The task is to find, among 12 crystals of space group Fm-3m, one with a formation energy of -1.582 eV/atom, within 0.100 eV/atom. Candidates are calculated one by one with PBE in Quantum ESPRESSO.

The table lists the mean nearest-neighbour distance of each candidate from earlier calculations.

```
candidate  mean nearest-neighbour distance (Å)
LaSc3                                   3.2942
Rb2SnCl6                                2.7473
Ba2CoReO6                               2.1422
Y2AlFeO6                                2.0090
La2MnCoO6                               2.0776
Cs2KScH6                                2.3431
Cs2GeF6                                 2.1595
K2TeCl6                                 2.8134
HfMnF6                                  2.0266
Y2ScAlO6                                2.0418
K6CdCl8                                 2.9418
Sr2MgReO6                               2.1166
```

The choice is guided by earlier results. For crystals of space group Fm-3m, a larger mean nearest-neighbour distance mostly means a higher formation energy.

1. Y2AlFeO6 is calculated first and gives -2.644 eV/atom.
2. This is too low. The next candidate should have a larger mean nearest-neighbour distance. Cs2GeF6, at 2.1595 Å, gives -2.810 eV/atom.
3. The result for Cs2GeF6 moved away from the target, against the rule of thumb. So the mean nearest-neighbour distance is not all that counts. The search continues. Since the result is too low, the next choice is Rb2SnCl6, with a larger mean nearest-neighbour distance of 2.7473 Å. The calculation gives -1.531 eV/atom.

This crystal is the one we were looking for. The search ends after three runs.